### Exercise: tuning the median optical transition energy of Sc2Ge2O7 (C2/m) through the pressure

We want the pressure at which Sc2Ge2O7 (C2/m) has a median optical transition energy of 11.15 eV. A deviation of up to 0.03 eV is acceptable. The calculations use HSE06 in VASP 6.6.1. Only the settings 0, 3, 6, 9 and 12 GPa are available for the calculations.

Step 1: run at 3 GPa. The value is 11.34 eV. The value exceeds the target. We do not yet know the direction of change, so a second run is made at 6 GPa. The result is 11.49 eV. A straight line through the last two runs reaches the target at about -0.8 GPa. The nearest available setting is 0 GPa. It gives 11.17 eV. The value matches the target within the tolerance. The search is complete after three runs.